AlNi (C2/m): finding the right biaxial strain in the (010) plane for a target volume per atom

Here's the question. At what biaxial strain in the (010) plane does the volume per atom of AlNi (C2/m) reach 12.464 Å³, within 0.020 Å³? We answer it with PET-MAD-S 1.6 calculations in UPET. The choices are -2, -1, 0, +1 and +2 %. Those are the only settings we can run.

The first run is at 0 %, and it gives 12.185 Å³. The last value was too low. We know stretching a crystal usually gives it more volume. That tells us the side to search. +2 % is next, and it gives 12.462 Å³. This one is within the tolerance. So we are finished. It took two runs.